# Share of Ta replaced by V required for a given volume per atom of TaB2 (P6/mmm)

This search looks for the share of Ta replaced by V that gives TaB2 (P6/mmm) a volume per atom of 8.146 Å³, allowing 0.070 Å³. All runs are done in UPET 0.3.1 with PET-OMAD-S. Runs are possible only at the following settings: 0, 33.3, 66.7 and 100 %.

A first calculation at 33.3 % gives 8.637 Å³. Above target. To find the direction, the next run is made at 100 %, which gives 7.662 Å³.

By a linear estimate through the last two points, the target lies at about 67 %. The next run uses 66.7 % and yields 8.194 Å³. This is within the tolerance of the target, and the search stops after three runs.